The task is to tune the strain along [001] under uniaxial stress for TaNb3Bi2As2 (Pmm2) until its density is 10.72 g/cm³, give or take 0.01 g/cm³. Each run is a PBEsol calculation in GPAW. Only 0, +1.5, +3 and +4.5 % can be used as settings.

We start at +4.5 %. The result is 10.60 g/cm³.

So far the value is too low. Physics helps here: stretching a crystal usually lowers its density. The next run therefore uses +3 % and gives 10.66 g/cm³.

A straight line through the last two runs reaches the target at about +1.5 %. The nearest available setting is +1.5 %. It gives 10.72 g/cm³.

Close enough. The search stops after three runs.